Problem: which of 10 crystals of space group Pm that contain phosphorus has a density of 3.797 g/cm³ within 0.300 g/cm³? The density is calculated one candidate at a time with LDA in SIESTA.

The following table gives the known mean atomic mass of all candidates.

```
candidate	mean atomic mass (u)
AlGaIn2As2P2	67.27
AgB3P3	33.32
SiGe5P8	45.64
Ru3Mo3P2	81.63
Ru3W3P2	114.58
Ga2In2As3P	78.10
Ga2Sb2As3P	79.84
Al2Ga2SbP3	51.01
Al3Ga2InP6	43.42
ZrHfP2I2	97.58
```

Rule from earlier results, limited to crystals of space group Pm that contain phosphorus: a higher mean atomic mass mostly goes with a higher density. This rule guides the choice.

The first candidate is Al3Ga2InP6, with a density of 3.462 g/cm³. Since the value lies below the target, Al2Ga2SbP3 is chosen for its higher mean atomic mass of 51.01 u. It yields 3.859 g/cm³. With this result the crystal matches the target of 3.797 g/cm³ within the tolerance, and the search stops.